The aim is to find the biaxial strain in the (001) plane that gives SrTiO3 (I4/mcm) a mean nearest-neighbour distance of 2.081 Å, to within 0.002 Å. Runs with PBE in CP2K settle the question. Runs are available only at the following settings: -3.6, -2.4, -1.2 and 0 %.

At 0 %, the starting point, the result is 2.125 Å. Going to -1.2 % is the natural next step, because the value is too high and stretching a crystal usually moves its atoms apart. The run at -1.2 % gives 2.107 Å. From a straight line through the two latest results, the target should be reached at roughly -2.9 %. At -2.4 %, the nearest setting available, the result is 2.093 Å. A linear estimate based on the last two runs suggests -3.4 %. Since -3.6 % is the nearest setting available, that is where the next run goes. It gives 2.081 Å. That falls within the tolerance, which completes the search in four runs.